## Target volume per atom within crystals of space group Pmmm

This search covers 11 crystals of space group Pmmm. It seeks a volume per atom of 8.87 Å³ (tolerance 0.40 Å³) and calculates it with LAK in VASP 6.6.1 for one candidate at a time.

The mean atomic mass of each candidate is already known:

| candidate | mean atomic mass (u) |
|---|---|
| NbCoIrRu | 111 |
| VAlB4 | 20 |
| TaAlB4 | 42 |
| HfTiO4 | 48 |
| NbAlB4 | 27 |
| ZrHf2TiO8 | 52 |
| TaVSi2 | 72 |
| Ta2Co3Ru3 | 105 |
| Zr2SiGe | 71 |
| Pb2SeS | 131 |
| Hf2SiGe | 114 |

Earlier results show a pattern for crystals of space group Pmmm. Those with a higher mean atomic mass mostly also have a larger volume per atom, which guides the next pick.

1. The search starts with Pb2SeS, which gives 29.72 Å³.
2. That is too high, so a crystal with a lower mean atomic mass is next: VAlB4, at 20 u. It gives 8.05 Å³.
3. The last two results, on a straight line, call for a mean atomic mass near 24 u. NbAlB4 comes closest with 27 u and gives 8.97 Å³.

This is the crystal that was sought, and the search ends.